# Matching a wanted ionisation energy within sheets that contain oxygen: a computational search

This search covers 9 sheets that contain oxygen and targets an ionisation energy of 8.4 eV within 0.1 eV. The ionisation energy is calculated for each candidate in turn, with PBE in VASP.

From earlier calculations, the candidates have the following values of mean nearest-neighbour distance.

```
candidate  mean nearest-neighbour distance (Å)
SrO                                      2.485
Pb4S3O                                   2.612
LaBiSe2O                                 2.616
CaSnO2                                   2.166
GeO2                                     1.792
MoO2                                     2.041
PtO2                                     2.051
Hg2WO4                                   1.940
Bi2S2O                                   2.520
```

Among sheets that contain oxygen, a larger mean nearest-neighbour distance has mostly gone with a lower ionisation energy in earlier results. We use this to pick candidates.

We start with Pb4S3O, which gives 3.8 eV. The result is below the target. Next is GeO2, with a smaller mean nearest-neighbour distance of 1.792 Å, giving 8.4 eV. This is the crystal we were after, which completes the search.